We searched 14 crystals that contain indium for one with a minimum direct gap of 2.40 eV, within 0.09 eV, calculating the minimum direct gap of each candidate in turn with TPSS in VASP 6.6.1.

Before the search began, we collected the formation energy of each candidate from earlier calculations, as shown in the table.

```
candidate    structure  formation energy (eV/atom)
Sc5InN6          P-6m2                     −1.5172
Al2InAsP2         P3m1                     −0.4258
Al3InO6           C2/m                     −2.6436
Al2Ga3InAs6       P3m1                     −0.3405
ZrIn2PbO6          R32                     −1.8319
In2Si2O7          C2/m                     −2.3215
AlGaIn2O6        P-6m2                     −2.0673
GaInN2            R-3m                      0.1042
InAlN2            R-3m                     −0.4334
In2TeS2         I4_1md                     −0.4798
Ga5InN6           P3m1                     −0.3692
InPS4              I-4                     −0.3675
ScInN2            R-3m                     −0.8704
Y5InN6            P2/m                     −1.4856
```

We used a trend seen in earlier results for crystals that contain indium: a higher formation energy mostly went with a smaller minimum direct gap.

First, Al2InAsP2 was calculated, giving a minimum direct gap of 1.75 eV. The result was below the target, and we moved to a lower formation energy with ScInN2 (−0.8704 eV/atom), which gave 2.36 eV. This was the crystal in question, found after two runs.